Share of Cl replaced by H needed for a given lattice parameter a in NaCl (rock salt)

For NaCl (rock salt), the aim is to locate the share of Cl replaced by H at which the lattice parameter a equals 5.61 Å within 0.04 Å. The runs below were done with PBEsol in VASP 6.6.1. For this question the available runs cover 0, 25, 50, 75 and 100 % only.

At 75 %, the starting point, the calculation yields 5.16 Å. The result is below what is sought. To learn which way the setting should change, a second calculation is done at 25 %, which gives 5.50 Å. Taking a straight line through the previous two runs, the target falls at about 9 %, and the closest setting that can be used, 0 %, produces 5.60 Å. The result lies within the allowed deviation from the target, so the search ends after three runs.